Runs at different values of the share of Cl replaced by Br were performed with GFN1-xTB in tblite 0.8.0 in order to bring the band gap of CuCl (wurtzite) to 2.21 eV, within 0.02 eV. Only the settings 0, 16.7, 50, 83.3 and 100 % could be sampled in the runs.

The initial run is performed at 0 % and gives 1.79 eV. A value that was too low was obtained at the extreme setting used first, so that only one side of the range was left to be searched. The calculation with 50 % gave 1.98 eV. The target has not yet been reached in the direction taken, and the search is continued at 100 %, where 2.21 eV is obtained. The result therefore agrees with the target of 2.21 eV within the tolerance, so no further runs were made. In total, three runs were required.